The target is a change in volume per atom of -1.30 % for Al6AsP5 (P-4m2), within 0.20 %. To find the pressure that gives it, runs with PBEsol in ABINIT 10.8.3 were made. Only the following settings are available for the runs: 1, 2, 3 and 4 GPa.

Starting at 4 GPa, the calculation yields -4.25 %. A value that is too low, from a first run at an extreme setting, leaves settings on one side only. Next in line was 3 GPa, which gave -3.27 %. Drawing a straight line through the last two results puts the target near 1.0 GPa, so the next run is at 1 GPa. It gives -1.16 %. With this, the search is complete after three runs.